## Which of the films with (0001) faces has the required ionisation energy

Using r2SCAN in VASP, we calculate the ionisation energy of 15 films with (0001) faces one by one until we find a value within 0.2 eV of 8.6 eV. Before these calculations, all structures had been relaxed with PBEsol. The table below lists the band gap of each candidate, taken from earlier calculations.

| candidate | crystal structure | film | band gap (eV) |
|---|---|---|---|
| Al5InO9(0001) | – | 13 Å, In at the surface | 2.46 |
| Ge15P2N18(0001) | – | 8 Å, P at the surface | 1.33 |
| CO2(0001) | P3_121 | 4.6 Å | 6.10 |
| Te(0001) | P3_221 | 11.9 Å | 0.35 |
| Sc2O3(0001) | R-3c | 9.4 Å | 4.65 |
| MgGeO3(0001) | R-3 | 9.2 Å | 4.55 |
| Al2S3(0001) | R-3c | 10.9 Å | 1.76 |
| TiZnO3(0001) | R-3 | 9.2 Å | 3.55 |
| Ba9GaIn2N9(0001) | – | 8 Å, In at the surface | 0.91 |
| CaPb2Sb2(0001) | – | 8 Å, Pb at the surface | 0.16 |
| Rh2O3(0001) | R-3c | 9.2 Å | 0.72 |
| GdCl3(0001) | P6_3/m | 4.0 Å | 4.12 |
| Na3Sb(0001) | P6_3/mmc | 18.9 Å | 1.04 |
| In2O3(0001) | R-3c | 4.9 Å | 1.72 |
| Sn(0001) | P6_3/mmc | 11.4 Å, H-capped | 0.18 |

Earlier results for films with (0001) faces show that those with a larger band gap mostly have a higher ionisation energy. We use this to guide the choice of the next candidate.

The calculation for TiZnO3(0001), our first candidate, returns 6.7 eV. Since the value is too low, the next choice is Sc2O3(0001), whose band gap of 4.65 eV is larger. It yields 8.5 eV. Target met: Sc2O3(0001) gives 8.5 eV.